## Finding the pressure at which GaGe2SbTe5 (P3m1) reaches a target density

The question is at what pressure the density of GaGe2SbTe5 (P3m1) equals 6.810 g/cm³, give or take 0.020 g/cm³. Each run is an LDA calculation in SIESTA. Calculations can be done at 0, 1, 2, 3 and 4 GPa and at no other setting.

Run one is at 0 GPa and yields 6.590 g/cm³. So far the result is too low. We know that pressure raises the density. That points to 2 GPa, which gives 6.823 g/cm³. That matches 6.810 g/cm³ within the tolerance, so no more runs are needed.